In this section, the strain along [010] under uniaxial stress was sought at which the density of TaW (Cmmm) reached 17.748 g/cm³ to within 0.010 g/cm³. The runs were made with PBE in Quantum ESPRESSO. Calculations could be performed at 0, +1, +2 and +3 %, and at these settings alone.

The search began at +3 %, where the value came out at 17.606 g/cm³.

The current result was too low. As stretching a crystal usually lowers its density, the setting was moved to +1 %, where the value came out at 17.742 g/cm³. The result was therefore close enough to the target of 17.748 g/cm³, and no further runs were made.